# Choosing the biaxial strain in the (010) plane that gives AlGa2InP4 (Pm) a wanted band gap

Using PBEsol in SIESTA, we look for the biaxial strain in the (010) plane that brings the band gap of AlGa2InP4 (Pm) to 1.10 eV, within 0.01 eV. Keep in mind, though, that runs are possible at 0, +0.5, +1 and +1.5 % and nowhere in between.

First we try 0 %. That gives 1.15 eV.

The first run lay at the limit of the available settings, and its value is too high. Of the settings left, +0.5 % is taken next. The result is 1.10 eV. That is close enough, and with two runs made the search is finished.